Pressure as a means of setting the volume per atom of In2Au (antifluorite)

Using the unnamed code at the PBEsol level, we search for the pressure at which In2Au (antifluorite) attains a volume per atom of 22.19 Å³, to within 0.10 Å³. The search is restricted to the discrete settings 0, 2, 4 and 8 GPa.

An initial run at 0 GPa yields 23.24 Å³. The present value is too high. Because pressure lowers the volume per atom, the appropriate next setting is 2 GPa, and this yields 22.63 Å³. A straight line through the last two runs reaches the target at approximately 3.4 GPa. The nearest available setting, 4 GPa, gives 22.13 Å³. This value meets the target within the tolerance, and no further calculations are required.